### Crystals of space group Pmmm: search for a given Young's modulus

Goal: find among 15 crystals of space group Pmmm a crystal whose Young's modulus is 114 GPa, within 6 GPa. Each candidate was calculated separately with MACE-MPA-0 in MACE. Values of volume per atom for all candidates were available from earlier calculations:

| candidate | volume per atom (Å³) |
|---|---|
| Fe2CoNi3Pt2 | 12.577 |
| Hf2AlPt | 18.371 |
| Sc2ZrAs2SeS | 22.038 |
| ThLaZn4 | 22.102 |
| Co3Cu2Ru | 11.858 |
| Mn3In2Ru3C2 | 13.335 |
| Ta2SiGe | 16.339 |
| SiGeSn6O16 | 11.605 |
| FeNi2Pt | 12.558 |
| FePdPt2 | 14.899 |
| Al6CoRh3Ru2 | 13.245 |
| FeCo2Pt | 12.599 |
| Nb3WO8 | 12.338 |
| ScVAl2 | 16.648 |
| Sr2MnInO5F | 13.533 |

Earlier results for crystals of space group Pmmm showed that those with a larger volume per atom mostly have a lower Young's modulus. This guided the choice of candidates. The search began with ThLaZn4. Its Young's modulus was 73 GPa. Too low. The next candidate, Hf2AlPt, had a smaller volume per atom of 18.371 Å³ and came out at 132 GPa. This was too high, so a crystal with a larger volume per atom came next: Sc2ZrAs2SeS, whose volume per atom is 22.038 Å³. It gave 117 GPa. It was within the tolerance, so this crystal was the one sought and the search stopped.